**Solving for pressure: the lattice parameter a of VCo2NiSi2 (Pmn2_1)**

Which pressure yields a lattice parameter a of 3.5549 Å (within 0.0008 Å) for VCo2NiSi2 (Pmn2_1)? We answer with SevenNet-l3i5 calculations in SevenNet. Only 0, 2, 4 and 6 GPa are available as settings for the runs.

At 0 GPa, the first calculation yields 3.5674 Å. The current result is too high. We use the fact that pressure usually shortens the lattice parameters and choose 2 GPa as the next setting. This run gives 3.5614 Å. The linear estimate from the last two runs points to about 4.2 GPa. We run at 4 GPa, the closest available setting, and obtain 3.5564 Å. The direction is right, the step too small. At 6 GPa, further on, we obtain 3.5525 Å. Between the neighbouring settings 4 GPa and 6 GPa the result passes the target 3.5549 Å, but neither run lands within the tolerance. Of the two, 4 GPa gives the closer value, 3.5564 Å. Interpolating linearly, we place the target at roughly 4.8 GPa.